The search is for a crystal among 9 crystals of space group Pnma whose minimum direct gap is 3.7 eV within 0.2 eV. Calculations with r2SCAN in VASP 6.6.1 are done for one candidate at a time. From earlier calculations, formation energy is available for every candidate and is given in the table below.

```
candidate  formation energy (eV/atom)
CsSnBr3                       -1.4706
Na2S                          -1.2522
Na3PO4                        -2.4076
AlSiP3                        -0.3786
SrHfO3                        -3.7490
ScGaO3                        -2.9501
TlAgTe                        -0.2639
GaInO3                        -1.9407
LaAsTe                        -1.5184
```

The choice was guided by a trend seen in earlier results for crystals of space group Pnma: a higher formation energy mostly comes with a smaller minimum direct gap.

1. For TlAgTe, taken as the first candidate, 1.0 eV is obtained.
2. The value is too low. A candidate with a lower formation energy, GaInO3 at -1.9407 eV/atom, was calculated next and yields 2.5 eV.
3. The linear estimate based on the last two points gives a formation energy of about -3.2821 eV/atom. Among the candidates not yet calculated, ScGaO3 is closest at -2.9501 eV/atom. It gives 5.1 eV.
4. A linear estimate from the last two results places the target near a formation energy of -2.4066 eV/atom. The closest remaining candidate is Na3PO4, at -2.4076 eV/atom, which gives 4.5 eV.

No crystal meeting the criterion was identified in four runs. The required formation energy is estimated to lie between -2.4076 eV/atom and -1.9407 eV/atom, judging from the results obtained and the rule followed in the search. None of the candidates not yet computed has a value in that range. The best result was recorded for Na3PO4: 4.5 eV.